**Crystals that contain niobium with a given minimum direct gap**

Which of 8 crystals that contain niobium has a minimum direct gap of 1.33 eV, within 0.08 eV? The minimum direct gap is calculated for one candidate at a time with WC in SIESTA.

For each candidate the mean atomic mass is known beforehand:

```
candidate  structure  mean atomic mass (u)
NaNbO3           R3c                  32.8
NaNbSe2     P6_3/mmc                  68.5
NbPO5           C2/c                  29.1
LiNbO2      P6_3/mmc                  33.0
KNbO3           C2/m                  36.0
NbAlO4          P2/c                  30.6
NaNbO2      P6_3/mmc                  37.0
Li2NbVO6         R-3                  25.4
```

The choice is guided by earlier results for crystals that contain niobium, in which the minimum direct gap is mostly smaller where the mean atomic mass is higher.

1. Calculation begins with NbAlO4, whose minimum direct gap is 3.27 eV.
2. To lower the result, NaNbSe2, with a higher mean atomic mass of 68.5 u, is calculated next: 1.22 eV.
3. Too low, so the search turns to a lower mean atomic mass, choosing NaNbO2 (37.0 u), which gives 1.74 eV.

The results so far and the search rule place the sought crystal at a mean atomic mass between 37.0 u and 68.5 u, but none of the remaining candidates falls in this range. The closest result, 1.22 eV, was obtained for NaNbSe2.